This search varies the strain along [001] under uniaxial stress for ZnSn3O4 (I4mm). The target is a transverse strain of 0.121 %, give or take 0.010 %. The calculations use SevenNet-l3i5+D3(BJ) in SevenNet. The settings available for runs are -2, -1, +1 and +2 %, and no others.

The search begins with a run at -1 %, which gives 0.056 %. So far the result is too low. Since a crystal that is stretched in one direction usually shrinks across it, the next run uses -2 %. The result is 0.117 %. The tolerance is met, so the search ends. It took two runs in total.